Screening of crystals of space group Pmm2 for a target longitudinal speed of sound

The aim of this search is to identify, among 13 crystals of space group Pmm2, one whose longitudinal speed of sound equals 6.05 km/s to within 0.10 km/s. Each candidate was calculated individually with UPET 0.3.1 at the PET-MAD-S 1.6 level.

The volume per atom of each candidate, as known from earlier calculations, is listed in the table below.

```
candidate   volume per atom (Å³)
TaWMo2As4                   16.5
Ba2Li2AsP                   26.3
TlCdAg2                     20.6
Mg3CdTe3Se                  32.2
Ca2Li2AsP                   20.6
Ti3WSi4                     14.6
GeSnPb2                     35.1
Mg3CdSeS3                   24.1
GaBAsP                      16.7
In4SbAsP2                   28.5
Sr2Li2AsP                   23.3
MgCdHg2Te4                  35.0
ZnHgTeSe                    28.8
```

The choice of the next candidate draws on earlier results for crystals of space group Pmm2, in which a larger volume per atom was mostly accompanied by a lower longitudinal speed of sound.

The calculation for TaWMo2As4, the first candidate, gives 5.54 km/s. The value lies below the target. The next candidate, Ti3WSi4, has a smaller volume per atom of 14.6 Å³ and yields 6.06 km/s. The search thus ends with this crystal, whose value agrees with the target of 6.05 km/s within the tolerance.